I wanted to find the biaxial strain in the (001) plane at which the density of Ti2SiGe (Pmmm) reaches 5.31 g/cm³, within 0.01 g/cm³, using PET-MAD-S 1.6 calculations in UPET. My runs are restricted to a fixed set of settings, namely -3, -1.5, 0, +1.5 and +3 %.

The first run, at 0 %, gave 5.38 g/cm³. So far the result is too high. It is known that stretching a crystal usually lowers its density. On that basis I continued with +3 %, which gave 5.27 g/cm³. From a straight line through the last two runs I expected the target near +1.9 %. The run at +1.5 %, the nearest setting, gave 5.31 g/cm³. The result lies within the tolerance of the target, so no further runs are needed.